### Adjusting the surface energy of RuSi (CsCl type) by thickness of a film with (110) faces

For RuSi (CsCl type), the task is to locate the thickness of a film with (110) faces that gives a surface energy of 1.597 J/m², with a tolerance of 0.004 J/m². The runs are done with PBE in GPAW. The calculations can only be run at the following settings: 6.2, 8.3, 10.4 and 12.5 Å.

At 8.3 Å, the starting point, the result is 1.617 J/m². The result is too high, but from one point we cannot yet see the direction. A second run at 12.5 Å gives 1.572 J/m².

Since the results at 8.3 Å and 12.5 Å bracket the target, we choose 10.4 Å, which lies between them, and obtain 1.596 J/m². With this value inside the tolerance, the search is complete after three runs.